Target: a mean nearest-neighbour distance of 2.8009 Å for SrHgPBr (Pmm2), give or take 0.0005 Å. The setting to find is the strain along [001] under uniaxial stress. Calculations are done with PBE in VASP. The available settings are -2, -1, 0, +1 and +2 %. There are no runs at any other setting.

Starting point: 0 %, which gives 2.8051 Å. Current value: too high. The physics says that stretching a crystal usually moves its atoms apart, so the next setting is -2 %, and it yields 2.8010 Å. That meets the target of 2.8009 Å within the tolerance, which ends the search.